Finding the share of S replaced by O at which Lu2S3 (R-3c) reaches a given lattice parameter a

We seek the share of S replaced by O at which Lu2S3 (R-3c) has a lattice parameter a of 5.5888 Å, to within 0.0500 Å. The lattice parameter a is calculated with PBEsol using the unnamed plane-wave code. Consider only 0, 16.7, 83.3 and 100 %, since runs at any other setting are not possible here.

A first calculation at 0 % gives 6.6621 Å. The first value is too high, and it was obtained at an end of the range. Only one direction is left. Setting 16.7 % gives 6.5197 Å. The last step went the right way but not far enough. The next run is at 100 %, further on, and gives 5.6126 Å. This lies within the tolerance, and the search ends.